### Finding, among crystals of space group P3m1, a crystal that meets a required elastic constant C12

Among 11 crystals of space group P3m1, we look for one whose elastic constant C12 comes to 63.7 GPa within 5.0 GPa, calculating the elastic constant C12 with SevenNet-0 in SevenNet for one candidate after another.

Previous calculations have already established the volume per atom of the candidates, and these values are listed here.

| candidate | volume per atom (Å³) |
|---|---|
| MgCd2NiO4 | 14.567 |
| Cd8Te4Se3S | 32.602 |
| Zn3HgSe2S2 | 23.602 |
| ZnInNiAs | 17.912 |
| Al3SbAs2 | 25.532 |
| ZrHfNbN3 | 11.700 |
| Al3CuAg | 16.607 |
| MnFe2Pt | 12.850 |
| Cd6TeSeS4 | 28.370 |
| MnFeCo4Ni2 | 10.690 |
| Zr3HfAlInN2 | 17.022 |

Earlier results for crystals of space group P3m1 show that those with a larger volume per atom mostly have a lower elastic constant C12. This guides the choice among the candidates.

The search starts with Al3SbAs2, and the result is 41.6 GPa. The value is below the target, and the next candidate is therefore ZnInNiAs, whose volume per atom of 17.912 Å³ is smaller. Its result is 80.2 GPa. Joining the last two results by a straight line suggests a volume per atom of about 21.169 Å³ for the target. Among the crystals not yet calculated, Zn3HgSe2S2, with 23.602 Å³, lies nearest, and its result is 45.5 GPa. With the value of 80.2 GPa for ZnInNiAs as the nearest result, the search has reached its end. What has been computed so far, read together with the rule that shaped the search, requires a volume per atom between 17.912 Å³ and 23.602 Å³. Among the candidates still untried, none has a volume per atom in that range.